The aim is the share of N replaced by P that brings the lattice parameter a of GaN (rock salt) to 5.0699 Å, within 0.0400 Å. Calculations with PBE in VASP answer this. Calculations are available only at 0, 12.5, 62.5, 87.5 and 100 %.

A first run at 62.5 % gives 4.8890 Å. Too low, but with one run the direction is unknown. A second run at 0 % gives 4.2733 Å. From a straight line through the last two results, the target lies at about 81 %. We run at 87.5 %, the nearest setting available, and obtain 5.0678 Å. This is within tolerance of the target, and the search ends.

All runs described above are listed below in the order in which they were performed.

```
share replaced (%)   a (Å)
62.5                4.8890
0                   4.2733
87.5                5.0678
```